## Screening crystals that contain europium for a specified maximum zone-centre phonon frequency without LO shift

A crystal with a maximum zone-centre phonon frequency without LO shift of 586.94 cm⁻¹, within 20.00 cm⁻¹, was sought among 13 crystals that contain europium. The maximum zone-centre phonon frequency without LO shift was calculated for one candidate after another with MACE-MPA-0 in MACE.

From earlier calculations, the following values of bulk modulus are available for the candidates:

| candidate | bulk modulus (GPa) |
|---|---|
| EuGaRu2As (I4mm) | 94 |
| Eu3In4Pd4 (I-43m) | 63 |
| LaEuAl6Ru4 (P6/mmm) | 111 |
| CaEuTi2O6 (P4/mmm) | 180 |
| EuTlSeS (R3m) | 30 |
| EuSnN2 (P3m1) | 67 |
| BaEuTi2O6 (P4/mmm) | 175 |
| SrEu3O4 (Pm-3m) | 88 |
| Eu2TeO (R-3m) | 57 |
| Eu3CdO4 (Pm-3m) | 96 |
| BaEuAl8 (Cmmm) | 56 |
| EuZn2AlPt (Imm2) | 65 |
| SrEuTi2O6 (P4/mmm) | 177 |

For crystals that contain europium, a higher bulk modulus has been found in earlier results to go mostly with a higher maximum zone-centre phonon frequency without LO shift. The choice was guided by this.

First, SrEuTi2O6 was calculated, with a result of 657.24 cm⁻¹. The result exceeded the target, and BaEuTi2O6, whose bulk modulus was 175 GPa, was chosen for its lower bulk modulus. It gave 639.09 cm⁻¹. Too high a result was obtained, and the next candidate, LaEuAl6Ru4, was picked for its lower bulk modulus of 111 GPa. Its result is 328.17 cm⁻¹. The search has been stopped without a match. From the results so far and the rule that guided the search, the wanted crystal should have a bulk modulus between 111 GPa and 175 GPa, but none of the untried candidates falls in that range. The closest result was that of BaEuTi2O6, with 639.09 cm⁻¹.